The aim is the biaxial strain in the (10-10) plane that brings the in-plane stress of AlGa3O6 (R3) to 3.1 GPa, within 0.6 GPa. Calculations with PET-OMAD-S in UPET 0.3.1 answer this. Runs exist for -1.6, -0.8, +0.8 and +1.6 % and for no other setting.

The calculation at −1.6 % comes first and gives −6.4 GPa. The value so far is too low. Since more stretching needs more tensile stress, the next setting is −0.8 %, which gives −3.1 GPa.

A linear estimate from the last two runs puts the target at about +0.70 %. The nearest setting available is +0.8 %, which gives 3.0 GPa. This is within tolerance of the target, and the search ends.